### Films with (10-10) faces screened by surface energy

Among 11 films with (10-10) faces, a crystal with a surface energy of 3.0 J/m², within 0.1 J/m², was sought. Candidates were calculated one after another with MACE-MPA-0 in MACE 0.3.16.

The following table gives the mean nearest-neighbour distance of the candidates, as found in earlier calculations.

```json
[
  {"candidate": "Co2Cu(10-10)", "crystal structure": "P-3m1", "film": "10.7 Å", "mean nearest-neighbour distance (Å)": 2.42},
  {"candidate": "HfTa2C3(10-10)", "crystal structure": "P-3m1", "film": "5.5 Å", "mean nearest-neighbour distance (Å)": 2.05},
  {"candidate": "LiCl(10-10)", "crystal structure": "wurtzite", "film": "6.8 Å", "mean nearest-neighbour distance (Å)": 2.31},
  {"candidate": "Al3Ni2(10-10)", "crystal structure": "P-3m1", "film": "10.5 Å", "mean nearest-neighbour distance (Å)": 2.41},
  {"candidate": "NaNbS2(10-10)", "crystal structure": "P6_3/mmc", "film": "5.9 Å", "mean nearest-neighbour distance (Å)": 2.55},
  {"candidate": "KMgSb(10-10)", "crystal structure": "P6_3mc", "film": "4.2 Å", "mean nearest-neighbour distance (Å)": 2.89},
  {"candidate": "Cr2GaC(10-10)", "crystal structure": "P6_3/mmc", "film": "4.9 Å", "mean nearest-neighbour distance (Å)": 2.13},
  {"candidate": "TaVC2(10-10)", "crystal structure": "R-3m", "film": "4.4 Å", "mean nearest-neighbour distance (Å)": 2.02},
  {"candidate": "HfAl2(10-10)", "crystal structure": "P6_3/mmc", "film": "9.1 Å", "mean nearest-neighbour distance (Å)": 2.73},
  {"candidate": "TiWC2(10-10)", "crystal structure": "R-3m", "film": "4.4 Å", "mean nearest-neighbour distance (Å)": 2.02},
  {"candidate": "MnCdTe2(10-10)", "crystal structure": "P-3m1", "film": "14.7 Å", "mean nearest-neighbour distance (Å)": 2.90}
]
```

The choice of candidates followed earlier results for films with (10-10) faces, in which a larger mean nearest-neighbour distance mostly came with a lower surface energy.

HfAl2(10-10) was calculated first and gave 1.7 J/m².

This was too low, so a crystal with a smaller mean nearest-neighbour distance came next: Al3Ni2(10-10), with 2.41 Å. It gave 2.1 J/m².

A result that low called for a smaller mean nearest-neighbour distance. The next candidate, Cr2GaC(10-10), with a mean nearest-neighbour distance of 2.13 Å, gave 2.4 J/m².

The value lay below the target. TaVC2(10-10), with a smaller mean nearest-neighbour distance of 2.02 Å, was calculated next and gave 3.0 J/m².

With this result, the crystal that had been sought was found after four runs.